This search aimed to find the thickness of a film with (110) faces that brings the band gap of SrC2 (I4/mmm) to 1.75 eV, within 0.02 eV. All runs used PBEsol in CP2K 2026.2. Only the settings 5.8, 8.7, 11.6 and 14.6 Å were available for the runs.

The first run, at 14.6 Å, gave 1.44 eV. After the first run at the end of the range gave too low a value, the only settings left were on one side of it. We ran 8.7 Å next. The result was 1.54 eV. The change was in the right direction and not large enough, so the next run went further, to 5.8 Å, giving 1.75 eV. This was within the tolerance, so the search ended after three runs.